This section determines, by SevenNet-0 calculations in SevenNet, the pressure that brings the volume per atom of Ta2SO4 (C2/m) to 20.6 Å³ with a tolerance of 0.1 Å³. Only the settings 0, 1.5, 3 and 6 GPa are available for these runs.

The search begins at 0 GPa, where the value is 21.3 Å³. It is known that pressure lowers the volume per atom. With the present value too high, the search therefore moves to 1.5 GPa, which returns 21.0 Å³. The last two points, joined by a straight line, meet the target at around 3.5 GPa. Taking the nearest available setting, 3 GPa, the result is 20.6 Å³. The result is within tolerance, which concludes the search.